Determination of the strain along [001] under uniaxial stress required for a given uniaxial stress of AlAs (zinc blende)

We determine the strain along [001] under uniaxial stress for which the uniaxial stress of AlAs (zinc blende) comes to -0.933 GPa, within 0.200 GPa, by a sequence of calculations with SCAN in GPAW. At settings other than -2.4, -1.2, +1.2 and +2.4 %, no runs could be done.

Starting at +1.2 %, one obtains 1.000 GPa. It is known that more stretching needs more tensile stress. With the current value too high, the search therefore moves to -1.2 %, where the result is -0.938 GPa.

With this value the tolerance is met, and the search is complete. Between the runs, exactly -0.933 GPa is reached at an interpolated setting of about -1.19 %.